Finding a crystal with a target longitudinal speed of sound among crystals of three elements

The aim was to find, among 11 crystals of three elements, a crystal whose longitudinal speed of sound is 7.515 km/s to within 0.200 km/s. Each candidate was calculated separately using PET-MAD-S 1.6 in UPET 0.3.1. Earlier calculations provide the volume per atom for every candidate, as shown in the following table.

| candidate | structure | volume per atom (Å³) |
|---|---|---|
| LaAl3Pd | I4mm | 20.369 |
| AlIn6P7 | R3m | 24.934 |
| Si7PbC8 | P3m1 | 11.287 |
| Ga5AsN4 | I-4m2 | 13.183 |
| La3Pt3As4 | I-43d | 22.152 |
| In4Sb3N | P-4m2 | 28.886 |
| TiTaAl6 | Cmmm | 15.595 |
| Nb6CN5 | P2/m | 10.956 |
| K2PtF4 | P4/mmm | 18.198 |
| Al4AsP3 | R3m | 21.099 |
| AlInO3 | P6_3/mmc | 10.866 |

Earlier results for crystals of three elements show that those with a larger volume per atom mostly have a lower longitudinal speed of sound, and this is used to guide the choice of candidates.

For the first candidate, Al4AsP3, the longitudinal speed of sound comes out as 7.110 km/s.

Too low, so K2PtF4 was next, as its volume per atom of 18.198 Å³ is smaller. The result was 3.044 km/s.

Contrary to the expected trend, K2PtF4 took the result further from the target. The volume per atom alone does not decide the outcome. Since the result is below the target, I chose a crystal with a smaller volume per atom, namely AlInO3 (10.866 Å³), which gave 7.603 km/s.

That matches the target of 7.515 km/s, so this crystal is the one looked for.